The mean nearest-neighbour distance of Ag3Bi2SbS6 (P-3m1) depends on the pressure. The setting at which it reaches 2.7745 Å, within 0.0040 Å, is located here by calculations with PBE in VASP. Only the settings 0, 1.5, 3 and 6 GPa are accessible to calculation.

The initial run is made at 0 GPa. It gives 2.7974 Å. The next run uses 3 GPa and gives 2.7515 Å. This setting was chosen because the value so far was too high, and pressure usually brings the atoms closer together. A linear estimate from the last two results places the target near 1.5 GPa. The run is therefore made at 1.5 GPa, the closest setting available, and yields 2.7729 Å. The result is thus close enough to the target, and the search is complete after three runs.